Using WC in SIESTA 5.4.2, we calculate the mean nearest-neighbour distance of 11 crystals of three elements one by one until we find a value within 0.03 Å of 2.19 Å. For each candidate the mean atomic mass is known in advance. The values are as follows.

\begin{tabular}{lrr}
\hline
candidate & structure & mean atomic mass (u) \\
\hline
NaCuAs & P6\_3/mmc & 53.8 \\
MgSnSe2 & P4/mmm & 75.2 \\
ZrHf3Se8 & P1 & 104.9 \\
TiReB & Fmmm & 81.6 \\
Hf2TiN3 & Immm & 74.5 \\
Li2TaSe2 & P-4m2 & 70.6 \\
GaAlN2 & P-4m2 & 31.2 \\
TaAlO4 & C2/m & 45.3 \\
ZrNb7N8 & P2/m & 53.4 \\
SrLi4N2 & I4\_1/amd & 20.5 \\
Ti3GeO8 & P3m1 & 28.7 \\
\hline
\end{tabular}

In earlier results for crystals of three elements, candidates with a higher mean atomic mass mostly showed a larger mean nearest-neighbour distance. That trend guides the selection here.

First up is ZrHf3Se8, with a calculated mean nearest-neighbour distance of 2.62 Å. Since the value is too high, the next choice is Hf2TiN3, whose mean atomic mass of 74.5 u is lower. It yields 2.20 Å. This is close enough to the target, and the search among the candidates ends here after two runs.